The question is at which pressure the lattice parameter c of TaVN2 (P3m1) comes to 5.7318 Å, within 0.0006 Å. It was answered by calculations with PBE using CP2K. The settings available for the runs are limited to 0, 1.5, 3 and 4.5 GPa.

Initially, a value of 5.7446 Å was obtained at 0 GPa.

The result up to this point was too high. This, together with the fact that pressure usually shortens the lattice parameters, led to 3 GPa being calculated next, and 5.7359 Å was obtained.

By a linear estimate, the target is reached at about 4.4 GPa. The run at the nearest setting, 4.5 GPa, yielded 5.7317 Å.

This result is within the tolerance, so the search was concluded.